Setting the density of AlAs (zinc blende) by share of As replaced by P

For AlAs (zinc blende), the share of As replaced by P is varied until the density equals 3.54 g/cm³ within 0.08 g/cm³. Each run is a GFN1-xTB calculation in tblite 0.8.0. The set of permitted settings is 0, 25, 50, 75 and 100 %. Runs outside this set are not possible.

The search starts at 0 %, which gives 3.91 g/cm³. The first run used an end setting of the range and the result was too high. Only settings on one side remain. The next run uses 50 %, which gives 3.10 g/cm³. Drawing a straight line through the last two points puts the target near 23 %. The run at 25 %, the closest available setting, gives 3.51 g/cm³. The result meets the target of 3.54 g/cm³ within tolerance. The search ends after three runs.